# Searching crystals of space group I-4 for a target band gap

One candidate at a time, calculations with GLLB-SC in GPAW 26.7.0 determine the band gap until one of 10 crystals of space group I-4 gives 2.308 eV within 0.300 eV. The geometries rest on a prior relaxation with PBE, a different method from the one used for the values. Below, the table shows the mean atomic mass of each candidate, available beforehand.

| candidate | mean atomic mass (u) |
|---|---|
| Si9C | 26.48 |
| AlGaAu2S4 | 77.36 |
| Ga2HgTe4 | 121.49 |
| InPS4 | 45.67 |
| Si9Ge | 32.54 |
| AlAsO4 | 27.65 |
| NaLiB2O4 | 14.44 |
| Ga2HgS4 | 66.90 |
| Hg2GeSe4 | 112.81 |
| Ga2HgSe4 | 93.70 |

Among crystals of space group I-4, a higher mean atomic mass mostly goes with a smaller band gap, according to earlier results. The search uses this to choose candidates.

A calculation for InPS4, the first candidate, gives a band gap of 4.043 eV.

The result exceeds the target. The search moves to a higher mean atomic mass and takes Ga2HgS4 (66.90 u), which gives 2.788 eV.

The last two results, joined by a straight line, point to a mean atomic mass of about 75.02 u. AlGaAu2S4 (77.36 u) lies nearest and gives 1.164 eV.

The search ends without a match. The results so far and the rule that guides the search place the wanted crystal at a mean atomic mass between 66.90 u and 77.36 u, but no untried candidate falls in that range. The closest result belongs to Ga2HgS4, at 2.788 eV.